**Tuning the density of Co2IrRu (C2/m) by strain along [010] under uniaxial stress**

The strain along [010] under uniaxial stress is sought at which the density of Co2IrRu (C2/m) comes to 13.58 g/cm³, to within 0.01 g/cm³. Runs use PBE with VASP. The answer is limited to the computed settings, which are -1.6, -0.8, 0, +0.8 and +1.6 %.

At 0 %, the starting point, the result is 13.52 g/cm³. The last result is too low. As stretching a crystal usually lowers its density, the next candidate is -0.8 %, whose run gives 13.58 g/cm³. This is within the tolerance of the target, and the search ends after two runs.